At which biaxial strain in the (001) plane does the mean nearest-neighbour distance of SiO2 (C2) reach 1.6239 Å, to within 0.0004 Å? Calculations with PBE in VASP can answer that. Not every setting is open to calculation. Runs can be carried out at -2, -1, 0, +1 and +2 % only.

A first calculation is made at +1 %. It returns 1.6303 Å. It is well established that stretching a crystal usually moves its atoms apart. Given that the current value is too high, -1 % is the natural next choice, and it yields 1.6248 Å. Closer, but not close enough. Pushing on to -2 % gives 1.6226 Å. No available setting hits the target. Between the neighbouring settings -2 % and -1 %, the results bracket 1.6239 Å without either being close enough. Of the pair, -1 % comes nearest, at 1.6248 Å. Drawing a straight line between the two results suggests the target would be met at about -1.4 %.